We ask at which biaxial strain in the (001) plane the band gap of Ta2O5 (C2/c) reaches 4.922 eV, within 0.010 eV. We answer this with HSE06@PBE calculations in GPAW. The geometries come from an earlier relaxation with r2SCAN. Calculations are available only at -1.2, 0, +1.2 and +2.4 %.

The initial setting is 0 %. It yields 5.006 eV. This is above the target. We probe a second setting, +1.2 %, to find the trend. The result is 4.922 eV. This agrees with the target within the tolerance, and the search ends.